Strain along [001] under uniaxial stress as a means to set the mean nearest-neighbour distance of TiAlIrRu (P4mm)

This section finds the strain along [001] under uniaxial stress at which TiAlIrRu (P4mm) has a mean nearest-neighbour distance of 2.6025 Å, within 0.0010 Å. The runs use PBEsol in VASP. The available runs are limited to -1.5, 0, +1.5 and +3 %.

The search starts at 0 %. This gives 2.5994 Å. The result so far is too low. Since stretching a crystal usually moves its atoms apart, the next setting is +3 %. It gives 2.6102 Å. A straight line through the last two points crosses the target at about +0.9 %. The run at +1.5 %, the nearest setting, gives 2.6048 Å. The search ends without a match. 0 % and +1.5 % are adjacent settings, and their results bracket 2.6025 Å. Neither is close enough. +1.5 % comes closest, at 2.6048 Å. Between the two, a straight line crosses 2.6025 Å at about +0.9 %.

The table that follows summarises the runs. Their order is the order of calculation.

```
strain (%)  mean nearest-neighbour distance (Å)
0                                        2.5994
3                                        2.6102
1.5                                      2.6048
```